Among 12 crystals that contain titanium, we search for one whose maximum zone-centre phonon frequency without LO shift is 808.72 cm⁻¹ within 20.00 cm⁻¹. The candidates are calculated one by one with PBEsol, using the unnamed code. For every candidate we already know the mean atomic mass, as listed below.

| candidate | mean atomic mass (u) |
|---|---|
| Ti2AlAuO6 (P4/mmm) | 41.57 |
| Ti3WSi4 (Pmm2) | 54.97 |
| ZrTi2C (Cmmm) | 49.74 |
| BaTiO3 (Amm2) | 46.64 |
| TiVN (P4/nmm) | 37.61 |
| BaTiSe3 (cubic perovskite) | 84.42 |
| Ti3CN2 (P-3m1) | 30.60 |
| Ti3TaSi4 (Pmm2) | 54.61 |
| Ba2ZrTiSe6 (Fm-3m) | 88.76 |
| TiO2 (Pbcn) | 26.62 |
| SrTiO3 (I4/mcm) | 36.70 |
| Ti4C3N (Pm-3m) | 30.19 |

In crystals that contain titanium, as earlier results show, the maximum zone-centre phonon frequency without LO shift mostly decreases as the mean atomic mass becomes higher. This served as our guide in the search.

For Ti3TaSi4, the first candidate, the calculated maximum zone-centre phonon frequency without LO shift is 421.87 cm⁻¹. To bring the value up, we take TiO2, which has a lower mean atomic mass (26.62 u). This gives 805.90 cm⁻¹. This is the crystal we were looking for, so the search ends here.